Among 13 crystals that contain cadmium, one with a volume per atom of 13.233 Å³, within 0.600 Å³, is wanted. Calculations with SevenNet-l3i5 in SevenNet 0.13.0 treat one candidate at a time. The following table gives the known mean atomic mass of each candidate.

| candidate | mean atomic mass (u) |
|---|---|
| ZnCdSe2 (R3m) | 84 |
| Mg4Cd3O7 (C2/m) | 39 |
| MgZn2Cd3O6 (Cm) | 49 |
| Zn2Cd3Se2S3 (R3m) | 72 |
| MgZn5Cd2O8 (Pm) | 44 |
| CdSnN2 (P3m1) | 65 |
| ZnCdHgS3 (Imm2) | 79 |
| CdPd (CsCl type) | 109 |
| Sr2CdReO6 (Fm-3m) | 57 |
| CdSnSb2 (R3m) | 119 |
| LaCdCuPt (F-43m) | 127 |
| Mn2CdNi4Si (R-3m) | 61 |
| TiCd2O4 (Pbam) | 48 |

For crystals that contain cadmium, previous results link the two properties. A higher mean atomic mass usually comes with a larger volume per atom. This guides the choice.

1. For CdPd, the first candidate, the calculation yields 17.709 Å³.
2. The value lies above the target. A lower mean atomic mass is called for, and ZnCdSe2, at 84 u, gives 26.733 Å³.
3. Contrary to the rule of thumb, ZnCdSe2 takes the result further from the target. Other factors besides the mean atomic mass must play a part. We go on. The next candidate, Mg4Cd3O7, has a lower mean atomic mass of 39 u, since the last result was too high. It gives 11.494 Å³.
4. A linear estimate gives a mean atomic mass of about 44 u for the target. Of the candidates left, MgZn5Cd2O8 lies closest, at 44 u. It gives 13.418 Å³.

This value is close enough to the target of 13.233 Å³. The search among the crystals ends here.